The question was which of 12 crystals of space group I4/mmm that contain ruthenium had a basal-plane product of resistivity and mean free path of 5.281 ×10⁻¹⁶ Ω m², within 0.600 ×10⁻¹⁶ Ω m². The basal-plane product of resistivity and mean free path was calculated with r2SCAN in the unnamed plane-wave code, one candidate at a time. Earlier calculations had already given the volume per atom for every candidate. These values are collected below.

| candidate | volume per atom (Å³) |
|---|---|
| NbRu2 | 15.1 |
| Ta2PtRu | 15.9 |
| BaRu2P2 | 19.9 |
| ZrRu2Si2 | 15.5 |
| Ta2AgRu | 16.3 |
| Ta2AlRu | 16.0 |
| RuMo2 | 15.1 |
| LaRu2Si2 | 17.9 |
| LuRu2Si2 | 16.1 |
| HfRu2Si2 | 15.3 |
| Ta2Ru | 16.5 |
| Cu2Ru | 12.3 |

For crystals of space group I4/mmm that contain ruthenium, earlier work had found that the basal-plane product of resistivity and mean free path tended to be larger when the volume per atom was larger. This served as a guide in choosing candidates.

The first candidate was ZrRu2Si2, whose basal-plane product of resistivity and mean free path came out at 16.139 ×10⁻¹⁶ Ω m².

The value lay above the target. The next candidate therefore had a smaller volume per atom: Cu2Ru, with 12.3 Å³, which gave 4.890 ×10⁻¹⁶ Ω m².

The crystal examined last was accordingly the one being looked for.